Among 14 crystals that contain sulfur, we look for a formation energy of -1.1336 eV/atom, within 0.0400 eV/atom. One candidate at a time, PBE+D4 calculations in VASP give the formation energy. We start from the volume per atom of each candidate, which earlier calculations provide. These values appear in the table below.

| candidate | structure | volume per atom (Å³) |
|---|---|---|
| CdS | rock salt | 20.020 |
| Cd3SeS2 | C2 | 22.003 |
| GaInS2 | R3m | 23.511 |
| ZnHgTeS | P3m1 | 27.018 |
| AlBiS3 | P3m1 | 23.595 |
| Zn3SeS2 | C222 | 18.532 |
| Hg3SeS2 | C2 | 24.579 |
| CdS | WC type | 20.653 |
| ZnHgS2 | P3m1 | 22.520 |
| Al5CuS8 | F-43m | 17.346 |
| Ga3InS4 | P3m1 | 22.344 |
| Al5AuS8 | F-43m | 18.116 |
| Na6S2ClO8F | Fm-3m | 14.299 |
| CuHgTeS | P3m1 | 24.914 |

We choose candidates using a trend from earlier results for crystals that contain sulfur: where the volume per atom is larger, the formation energy is mostly higher.

Our first calculation, for AlBiS3, yields -0.7332 eV/atom. Since the value is too high, we try CdS (WC type), which has a smaller volume per atom (20.653 Å³). It gives -0.4300 eV/atom. For CdS (WC type), the value goes the wrong way, which shows that the volume per atom is not all that counts. We need a lower result, so we take Na6S2ClO8F, with a smaller volume per atom of 14.299 Å³. The calculation gives -2.0108 eV/atom. From the last two points, a straight line gave about 17.825 Å³ for the volume per atom at the target. Al5AuS8, with 18.116 Å³, was nearest among those left and gave -1.0506 eV/atom. Fitting a straight line to the last two results gives about 17.786 Å³ for the volume per atom. The closest candidate left is Al5CuS8 (17.346 Å³), which yields -1.1391 eV/atom. So this crystal is the one we look for, found after five runs.